Search for the strain along [11-20] under uniaxial stress that brings the volume per atom of SiC (wurtzite) to 10.39 Å³, within 0.01 Å³, using PET-OMat-S calculations in UPET. Calculations are limited to the settings -2.25, -1.5, -0.75 and 0 %.

Run 1, at 0 %, gives 10.51 Å³. -1.5 % next, because the value is too high and stretching a crystal usually gives it more volume. Result: 10.39 Å³. That meets the target of 10.39 Å³ within tolerance. No further runs needed.